Matching a wanted minimum direct gap within crystals that contain gallium

Which of 14 crystals that contain gallium has a minimum direct gap of 3.3 eV, within 0.1 eV? The minimum direct gap is calculated for one candidate at a time with PBE in GPAW. Before these calculations, the structures had been relaxed with a different method, PBEsol.

The mean atomic mass of each candidate is already known and is listed below.

```
candidate     structure  mean atomic mass (u)
AlGa2In3N6         Amm2                 49.58
MgSc2Ga2CdO8         Pm                 35.29
GaIn3P4            P3m1                 67.26
Ga3B3AsN5            Cm                 32.21
AlGa4InAs2P4         Cm                 57.87
GaInP2             P3m1                 61.62
Zn2Ga2O5       P6_3/mmc                 38.91
GaInN2           Pmc2_1                 53.14
Mg4Ga2O7       P6_3/mmc                 26.82
Al7GaN8          P4/mmm                 23.17
ScGaN2         I4_1/amd                 35.67
Al2GaInO6            Cm                 33.45
Y3GaN4             Cmmm                 49.06
ScAl6GaN8          C2/m                 24.29
```

In earlier results for crystals that contain gallium, the minimum direct gap mostly falls as the mean atomic mass rises, so that a higher mean atomic mass goes with a smaller minimum direct gap. The candidates are chosen accordingly. The first crystal to be calculated is MgSc2Ga2CdO8, and the result is 2.6 eV. The last result falls short of the target, so ScAl6GaN8 is calculated next, with a lower mean atomic mass of 24.29 u. It gives 2.9 eV. Because the value is too low, the search turns to Al7GaN8, which has a lower mean atomic mass (23.17 u). The calculation gives 3.3 eV. The search is complete after three runs, because this crystal matches the target within the tolerance.